This section follows a search for the pressure that brings the change in volume per atom of Mg6Sb3As (R-3m) to −2.35 %, with a tolerance of 0.30 %, based on SevenNet-0 runs in SevenNet. Runs are available at 1, 2, 3 and 4 GPa and at no other settings, which means the setting in question can only be one of these.

At 4 GPa, the first value obtained is −7.93 %.

With the first run placed at an extreme setting and its result too low, the remaining choices all lay on one side of it. The search therefore continued with 3 GPa, and the result there was −6.29 %.

From a straight line through the last two runs, the target should be reached at about 0.6 GPa. The next run is therefore made at 1 GPa, the nearest setting available, and gives −2.43 %.

This satisfies the tolerance, and the search is complete.